### Setting the volume per atom of In8SiGeO16 (P-1) by pressure

We looked for the pressure that brings the volume per atom of In8SiGeO16 (P-1) to 12.301 Å³ (tolerance 0.040 Å³), calculating with PBEsol in VASP 6.6.1. Calculations can only be run at the following settings: 0, 2, 4 and 6 GPa.

We started at 0 GPa, which gives 13.110 Å³. At this stage the value is too high. Given that pressure lowers the volume per atom, the next setting is 4 GPa, at 12.499 Å³. The last two points, joined by a straight line, meet the target at about 5.3 GPa. We used 6 GPa, the nearest setting, which gives 12.296 Å³. That meets the tolerance, and the search finishes after three runs.